The pressure required for a set mean nearest-neighbour distance in Cu3Rh (Cmme)

Exercise: at which pressure does the mean nearest-neighbour distance of Cu3Rh (Cmme) reach 2.469 Å, within 0.002 Å? We answer this with PBEsol calculations in VASP 6.6.1. Consider only 0, 2, 4 and 6 GPa, since runs at any other setting are not possible here.

The run at 6 GPa returns 2.443 Å.

The current result is too low. It is known that pressure usually brings the atoms closer together. The search therefore moves to 4 GPa, which gives 2.453 Å.

A linear estimate based on the last two runs gives about 0.8 GPa. At 0 GPa, the nearest available setting, the result is 2.473 Å.

The target lies between the results at 0 GPa and 4 GPa. The next run is therefore at 2 GPa, between them. It gives 2.462 Å.

The search ends without a setting that meets the target 2.469 Å. The results for the neighbouring settings 0 GPa and 2 GPa bracket it, yet both lie outside the tolerance. Setting 0 GPa comes closest, with 2.473 Å. By linear interpolation, the target would be reached at about 0.7 GPa.